For ZrNb2N3 (P-3m1), we vary the pressure and calculate the mean nearest-neighbour distance with PET-MAD-S 1.6 in UPET until it meets 2.2214 Å, within 0.0010 Å. Only the settings 0, 2, 4, 6 and 8 GPa are available for runs.

We start at 0 GPa and obtain 2.2273 Å.

The current result is too high, and pressure usually brings the atoms closer together. The next run therefore uses 2 GPa and yields 2.2209 Å. The result matches the target of 2.2214 Å within the tolerance, and the search stops after two runs.